# The volume per atom across crystals that contain antimony: finding a match

We search 14 crystals that contain antimony for a volume per atom of 20.6 Å³, allowing a deviation of 0.7 Å³. The calculations, one candidate at a time, use PBEsol in SIESTA. We can use the mean atomic mass, which is already known for all candidates, and which the table below lists.

```
candidate,mean atomic mass (u)
Sr5Sb2PO12 (P-1),45.23
Mg6Sb3As (R-3m),58.60
ScSbO4 (Cmmm),38.45
CuSbTe2 (R-3m),110.13
NaSbS3 (R3c),48.19
AlGaInSb3 (Cm),96.13
NaSb2 (cubic Laves),88.84
Mg6PdSb (Amm2),46.75
Na3SbTe4 (Pm-3m),87.64
Na2ScBiSb (P4/nmm),84.34
LaRu2SbO6 (R3),55.88
GaInSbAs (Pmm2),95.31
TaRuSb (half-Heusler),134.59
Sr5SbP2O12 (P2/m),40.69
```

Since earlier results for crystals that contain antimony show that those with a higher mean atomic mass mostly have a larger volume per atom, we let the mean atomic mass guide our choice. The first candidate is Sr5Sb2PO12, and the calculation gives 13.7 Å³. Because the value is below the target, we look for a higher mean atomic mass and take Na2ScBiSb (84.34 u). Its result is 30.5 Å³. From the last two results, a linear estimate gives a mean atomic mass of roughly 61.29 u. Among the candidates left, Mg6Sb3As is nearest with 58.60 u. The result is 27.7 Å³. Too high. A crystal with a lower mean atomic mass should bring us closer, so we try Mg6PdSb with 46.75 u, which gives 20.7 Å³. That makes this crystal the one sought, and no further candidates need to be checked.